To find which of 9 crystals of space group R-3m that contain sulfur reaches a band gap of 0.15 eV within 0.02 eV, the candidates are calculated one by one with r2SCAN in the unnamed plane-wave code. Before these calculations, all structures were relaxed with PBEsol. Listed below is the mean atomic mass of each candidate, which is already known.

```
candidate  mean atomic mass (u)
NaTiS2                       34
In2Co3S2                     67
Pb4SeS3                     125
Zn2SeS                       60
Cd2SeS                       84
Ag4S3                        75
Pb2SeS                      131
ZnPb6S7                     109
Cd4SeS3                      78
```

Within crystals of space group R-3m that contain sulfur, earlier results show that the band gap is mostly larger where the mean atomic mass is higher. This tendency guides the selection.

First, In2Co3S2 is calculated, giving a band gap of 0.00 eV. Too low a result points to a higher mean atomic mass, and Cd2SeS, at 84 u, is calculated next, yielding 0.15 eV. With this result inside the tolerance, the search among crystals ends after two runs.